Which of the 13 films that contain niobium has a density of states near the Fermi level of 0.78 states/eV per atom, within 0.02 states/eV per atom, is found by calculating candidates in turn with r2SCAN in the unnamed plane-wave code. Earlier calculations give the mean nearest-neighbour distance for each candidate, as listed below.

| candidate | crystal structure | film | mean nearest-neighbour distance (Å) |
|---|---|---|---|
| ZrNbN2(11-20) | P-6m2 | 6.1 Å | 2.09 |
| HfNbO4(001) | I4_1/a | 5.2 Å | 1.95 |
| TiNbSi4(110) | F222 | 6.2 Å | 2.44 |
| NbCd3(111) | Cu3Au type | 9.8 Å | 2.89 |
| HfTa3NbC5(100) | – | 9 Å, Hf at the surface | 2.13 |
| TiTaNb2C4(110) | P4mm | 4.4 Å | 2.13 |
| NbC(001) | rock salt | 9.0 Å | 2.14 |
| NbB2(10-11) | P6/mmm | 4.2 Å | 1.91 |
| Nb2Mo3(100) | C2/m | 6.5 Å | 2.62 |
| NbAl5Ni2(100) | I4/mmm | 7.9 Å | 2.47 |
| TaNb4Ru5(100) | C2/m | 6.6 Å | 2.59 |
| Nb2AsP(010) | Imm2 | 6.9 Å | 2.51 |
| TiNbC(11-20) | P3m1 | 6.1 Å | 2.06 |

In earlier results for films that contain niobium, the mean nearest-neighbour distance and the density of states near the Fermi level mostly rise together: a larger mean nearest-neighbour distance, a higher density of states near the Fermi level. This trend guides the search among the candidates.

1. The search begins with HfNbO4(001), which gives 0.75 states/eV per atom.
2. To raise the result, TiNbC(11-20) is taken next, with a larger mean nearest-neighbour distance of 2.06 Å. It gives 0.78 states/eV per atom.

This is the crystal that was looked for. The search took two runs.